To find which of 9 crystals that contain lithium reaches a band gap of 1.631 eV within 0.100 eV, the candidates are calculated one after another with SIESTA at the WC level. The formation energy of each candidate is known from earlier calculations and is listed in the following table.

| candidate | structure | formation energy (eV/atom) |
|---|---|---|
| Li2TaNbO6 | C2 | −2.790 |
| LiBeAs | P4/nmm | −0.494 |
| Li2AgF3 | P6_3/mcm | −2.308 |
| Li3Cu | Cu3Au type | 0.084 |
| Na5LiS6 | Amm2 | −0.983 |
| Li2AgF3 | P-3m1 | −2.374 |
| LiAg2Br3 | Cmmm | −0.847 |
| LiAlGeO4 | I-4 | −2.296 |
| LiAg | I4_1/amd | −0.209 |

Since earlier results for crystals that contain lithium show that those with a higher formation energy mostly have a smaller band gap, the formation energy of each candidate offered a guide to where its band gap would lie.

Beginning with LiAg, one obtains a band gap of 0.000 eV.

Too low a result leads next to LiAg2Br3, whose formation energy of −0.847 eV/atom is lower, and the calculation gives 0.948 eV.

Drawing a straight line through the two most recent results places the target at a formation energy of roughly −1.307 eV/atom, which leads to Na5LiS6 (−0.983 eV/atom) and a result of 0.466 eV.

That Na5LiS6 moves the result away from the target shows the limits of the rule of thumb, since the formation energy is not all that counts. Since the target is undershot, the next candidate is Li2AgF3 (P6_3/mcm), whose formation energy is lower at −2.308 eV/atom, and it returns 1.632 eV.

This value matches the target of 1.631 eV within the tolerance, so this crystal is the one sought.